### Pd (fcc): finding the share of Pd replaced by Ru that gives a target transverse speed of sound

At which share of Pd replaced by Ru does the transverse speed of sound of Pd (fcc) come to 3.2 km/s, within 0.1 km/s? This is determined here by calculations with PET-OMAD-S, carried out in UPET. Only the settings 0, 25, 50, 75 and 100 % were available for the runs.

The first run, at 100 %, gives 4.0 km/s. The opening run sat at one end of the available settings, and the value it produced was too high. The remaining candidates all lie on one side, so 50 % comes next. Its result is 3.2 km/s. Since this falls within the tolerance, the search is finished.